To find the share of Hf replaced by Ti at which HfS2 (CdI2 type) has a volume per atom of 18.84 Å³ (within 0.20 Å³), I ran a series of PBE+D3(BJ) calculations with GPAW 26.7.0. Keep in mind that the available settings are limited to 0, 25, 50, 75 and 100 %.

The first run, at 25 %, gives 20.76 Å³.

The result lies above the target, and a second run at 75 % is needed to see which way the value moves. It comes out at 18.87 Å³.

That meets the target within the tolerance, so we can stop here.